Calculations at the PBE level in CP2K are used here to find at which biaxial strain in the (0001) plane the density of GaN (wurtzite) equals 5.573 g/cm³, within 0.010 g/cm³. At present, the calculations can be carried out at 0, +1, +2 and +3 % only.

The first run, at 0 %, gives 5.840 g/cm³. Our value at this stage is too high, and stretching a crystal usually lowers its density. The next setting is therefore +2 %, with a result of 5.662 g/cm³. A straight line through the last two runs reaches the target at about +3.0 %. The nearest available setting is +3 %, which gives 5.576 g/cm³. Here the result falls within the tolerance around the target 5.573 g/cm³, and the search ends.